We look among 12 crystals that contain gallium for a transverse speed of sound of 1.5 km/s within 0.1 km/s, calculating one candidate after another with PBEsol in the unnamed code. The table lists the mean nearest-neighbour distance of every candidate, as known from earlier calculations.

```
candidate,structure,mean nearest-neighbour distance (Å)
AlGa2InSb4,Amm2,2.6719
Ga3CuP2S2,P-4m2,2.3106
AlGa3InBP6,P1,2.2119
AlGaInSb3,Cm,2.6773
Al5Ga3Sb4As4,Cm,2.5209
Ga2CdSe4,I-4,2.4523
Sc3Ga2InN6,C2/m,2.1681
Mg2GaAgSe4,I-42m,2.4786
GaInSb2,C222,2.8800
Ga3In2Sb5,I-4m2,2.6933
Ga3SbAsP,Imm2,2.4555
AlGaIn4N6,P3m1,2.0309
```

Among crystals that contain gallium, a larger mean nearest-neighbour distance has mostly gone with a lower transverse speed of sound in earlier results, and the choice follows this.

The first run, for AlGaIn4N6, gives 3.1 km/s. Too high. Next is Al5Ga3Sb4As4, whose mean nearest-neighbour distance is larger (2.5209 Å). Result: 2.6 km/s. To come down, the search turns to a larger mean nearest-neighbour distance: GaInSb2 (mean nearest-neighbour distance 2.8800 Å) yields 1.5 km/s. This matches 1.5 km/s within the tolerance, so this crystal is the one looked for.